The task is to find, among 15 crystals of space group F-43m, a crystal whose maximum zone-centre phonon frequency without LO shift is 580.82 cm⁻¹ to within 30.00 cm⁻¹. The maximum zone-centre phonon frequency without LO shift is computed with MACE-MPA-0 in MACE, one crystal after another.

The table below lists the mean nearest-neighbour distance for each candidate, taken from earlier calculations.

```
candidate,mean nearest-neighbour distance (Å)
CrCoCuPb,2.707
Fe2PtSi,2.557
K2ZrZnO4,2.387
InAuPtSn,2.975
K2MgSiO4,2.113
Sc4ZnCdO8,2.097
SiGe6O8,1.834
NaLiTi4O8,2.028
MgSc4CdO8,2.102
Mn2PdPt,2.695
Cr4AlAuS8,2.349
MgSc4ZnO8,2.070
CaLaMg4,3.288
Mn2FeSb,2.603
KLaTiBiO6,2.171
```

For crystals of space group F-43m, earlier results suggest a simple rule: a larger mean nearest-neighbour distance usually means a lower maximum zone-centre phonon frequency without LO shift. We let this rule steer the search.

Our first candidate, Cr4AlAuS8, gives 374.59 cm⁻¹. As the value falls short of the target, the next candidate is chosen with a smaller mean nearest-neighbour distance. This is MgSc4ZnO8 (2.070 Å), which yields 588.38 cm⁻¹. So this is the crystal we were looking for.